To find the share of Cd replaced by Zn at which CdS (wurtzite) has a volume per atom of 20.45 Å³ (within 0.30 Å³), I ran a series of Stillinger-Weber calculations in LAMMPS 22 Jul 2025. The available settings are limited to 0, 33.3, 66.7, 83.3 and 100 %, so the answer has to be taken from among these.

At 100 %, the calculation gives 19.75 Å³. Since the starting point was an extreme setting and the result was too low, the search can only move in one direction. The next candidate is 66.7 %, and it yields 21.35 Å³. Linearly, the target would be reached at about 85 %. The nearest setting available is 83.3 %, and it yields 20.56 Å³. The result is within the tolerance, which ends the search after three runs.